Sought: the thickness of a film with (001) faces that gives ZnP2 (P4_12_12) a mean nearest-neighbour distance of 2.2225 Å, within 0.0004 Å. All runs were made with PBEsol in VASP. No settings other than 4.6, 9.2, 13.8 and 18.4 Å were considered in the calculations.

First, a run at 4.6 Å is performed, giving 2.2151 Å.

The extreme setting used first gave too low a value. Consequently, only the settings on one side were left to be tried, and the run with 9.2 Å followed, yielding 2.2204 Å.

The direction of the last step was correct, but the step was too small. A run at 13.8 Å, further in the same direction, gives 2.2226 Å.

This value lies within the tolerance, so the search was concluded after three runs.